Which of 10 films with (110) faces that contain tin has an ionisation energy of 4.5 eV, within 0.1 eV? This was determined by calculating the ionisation energy of one candidate at a time in GPAW 26.7.0 with PBE. The crystal structures had been relaxed beforehand with PBEsol, a different method from the one used here.

Earlier calculations provide band gap for all candidates, as summarised below.

\begin{tabular}{lrrr}
\hline
candidate & crystal structure & film & band gap (eV) \\
\hline
Sn(110) & diamond & 11.6 Å, H-capped & 0.346 \\
TiSnS4(110) & Imma & 12.5 Å & 0.468 \\
PtSnS4(110) & Imma & 10.2 Å & 0.578 \\
SiSn(110) & zinc blende & 12.7 Å, H-capped & 0.962 \\
BeSnP2(110) & I-42d & 5.7 Å & 0.215 \\
SrSnS2(110) & – & 8 Å, Sn at the surface & 1.000 \\
HfSnS4(110) & Imma & 5.1 Å & 1.147 \\
GeSnSeS(110) & Pmc2\_1 & 11.7 Å & 0.843 \\
PbSnS2(110) & P4/mmm & 8.7 Å & 0.196 \\
SnO2(110) & I4\_1/amd & 5.7 Å & 2.071 \\
\hline
\end{tabular}

Since earlier results for films with (110) faces that contain tin show that a higher ionisation energy is mostly found together with a larger band gap, the candidates were chosen accordingly.

For GeSnSeS(110), taken as the first candidate, 4.8 eV is obtained.

Too high a value is obtained, so the search moves to a smaller band gap. PtSnS4(110), at 0.578 eV, gives 5.7 eV.

With PtSnS4(110), the value moved away from the target, which the rule of thumb did not predict. Band gap therefore does not account for everything, and more candidates are tried. To bring the result down, PbSnS2(110) was tried, having a smaller band gap of 0.196 eV. It gives 3.6 eV.

Taking the last two results as a straight line, the target corresponds to a band gap of roughly 0.360 eV. Sn(110) (0.346 eV) is the nearest remaining candidate, and 4.5 eV is obtained for it.

The result lies within tolerance, so this is the crystal being searched for.